Target: a minimum direct gap of 0.679 eV for SnPbSeS (Pm), within 0.008 eV. The biaxial strain in the (001) plane is varied in LDA runs with GPAW 26.7.0. Relaxation of the structures was done earlier with rev-vdW-DF2, not with the method used here. Runs are possible only at -3, -2, -1 and 0 %.

At 0 %, the first run gives 0.764 eV. Because the first run already sits at the end of the available range and its result is too high, the search continues on the one remaining side with -1 %, which yields 0.743 eV. The last step moved toward the target but fell short, so the next run is at -2 %, further on. It gives 0.680 eV. This meets the target of 0.679 eV within tolerance, and no further runs are needed.